The target is a work function of 4.298 eV for Ta2NbN3 (Amm2), with a tolerance of 0.010 eV. The setting varied is the thickness of a film with (010) faces. Each run uses PBEsol in VASP. Only the settings 4.4, 5.9, 7.3 and 8.8 Å were available for the runs.

A first calculation at 7.3 Å returns 4.351 eV. The value is too high. A single run cannot show the trend, so we also run at 8.8 Å. That gives 4.374 eV. Reversing direction, we run at 5.9 Å. It returns 4.301 eV. The result is within the tolerance. No further runs are needed.